### Finding the strain along [010] under uniaxial stress at which Cu3Sn (Pmmn) reaches a given density

The task is to find the strain along [010] under uniaxial stress at which Cu3Sn (Pmmn) has a density of 9.10 g/cm³, within 0.01 g/cm³. For this, calculations are made with r2SCAN in VASP. The choice of settings is limited, since a run can be set up only at -2.4, -1.2, 0, +1.2 and +2.4 %.

A value of 9.13 g/cm³ is found in the first run, which is made at 0 %.

So far the result is too high. It is known that stretching a crystal usually lowers its density. Accordingly, +1.2 % is tried next, and 9.10 g/cm³ is obtained.

The required accuracy has been reached, and the search is finished with two runs.